At what share of Hf replaced by Zr does the Debye temperature of HfNiSn (half-Heusler) come to 369 K, within 2 K? To find out, we ran PBEsol calculations in VASP 6.6.1 at several settings. Runs are only possible at the following settings: 0, 25, 50, 75 and 100 %.

The first run, at 75 %, gives 381 K. Since the value is too high and one point alone gives no direction, we try 25 % next, which yields 360 K. A linear estimate based on the last two runs suggests about 46 %, so the next run is at 50 %, which comes out at 370 K. This meets the tolerance, and the search is finished.